Among 12 crystals of space group C2/m, find one with a mean nearest-neighbour distance of 2.99 Å to within 0.04 Å. Each candidate needs its own PET-OMat-S calculation in UPET 0.3.1. The mean atomic mass of each candidate is known in advance. Here it is.

\begin{tabular}{lr}
\hline
candidate & mean atomic mass (u) \\
\hline
NbCr3C4 & 37 \\
Fe3Ni5Pt2 & 85 \\
Ce3ZrO8 & 53 \\
LaYSc8Ga2N12 & 37 \\
Zr2Hf3 & 144 \\
ZrTiSn2S8 & 53 \\
Zr2GaSi3 & 56 \\
Sc3Al2InN6 & 32 \\
Zn2CuSnO4 & 47 \\
YAlGa2N4 & 39 \\
Hf4ZnSn & 150 \\
ZrTa2CrW2 & 145 \\
\hline
\end{tabular}

We use a rule from earlier results for crystals of space group C2/m. A higher mean atomic mass usually comes with a larger mean nearest-neighbour distance. This guides the choice. We begin with NbCr3C4. It gives 2.00 Å. The value falls short. We choose Hf4ZnSn next, since its mean atomic mass, 150 u, is higher. It gives 2.96 Å. The search ends here. This crystal is the one.